I want to find which of 14 crystals that contain lead has a formation energy of -2.2529 eV/atom, within 0.1000 eV/atom. I calculate the formation energy one candidate at a time with PBEsol in GPAW 26.7.0.

I list the volume per atom of each candidate here, as known from earlier calculations.

| candidate | structure | volume per atom (Å³) |
|---|---|---|
| Ti4Pb2Cl2O9 | C2/m | 14.48 |
| PbS | rock salt | 25.59 |
| Ta6SnPb | Pm-3 | 18.47 |
| PdPbS2 | Imma | 21.44 |
| HfRuPb2O6 | I4mm | 13.05 |
| Ge2Pb3C | I-4m2 | 26.65 |
| TaPb2BiO6 | Pmna | 15.01 |
| GePbSeS3 | P1 | 26.68 |
| BaAl2PbO6 | I-42m | 11.20 |
| Si4GePb2C5 | Cm | 14.06 |
| NiPbS2 | P-3m1 | 18.19 |
| Sr2ZrPbO6 | Fm-3m | 14.46 |
| Zr2SnPbO6 | P4/mmm | 14.06 |
| Zr2Pb2Te3Se3 | Amm2 | 31.65 |

The choice is guided by earlier results for crystals that contain lead, where a larger volume per atom has mostly come with a higher formation energy. I start with GePbSeS3, which gives -0.1515 eV/atom. To bring the value down I go to a smaller volume per atom: TaPb2BiO6 at 15.01 Å³ gives -1.6599 eV/atom. The result is too high. Next is BaAl2PbO6, whose volume per atom is smaller at 11.20 Å³, and it gives -2.2652 eV/atom. I stopped here, since this crystal fits the target of -2.2529 eV/atom.